Nb4VC5 (R-3m): mean nearest-neighbour distance against pressure

This search varies the pressure for Nb4VC5 (R-3m). The target is a mean nearest-neighbour distance of 2.1836 Å, give or take 0.0007 Å. The calculations use PBEsol in VASP. Runs are possible only at 0, 2, 4 and 6 GPa.

We start at 6 GPa. The result is 2.1702 Å. So far the result is too low. Since pressure usually brings the atoms closer together, the next run uses 4 GPa. The result is 2.1745 Å. Drawing a straight line through the last two results gives about −0.2 GPa. The nearest setting we can use is 0 GPa. There the value is 2.1834 Å. The tolerance is met, so the search ends. It took three runs in total.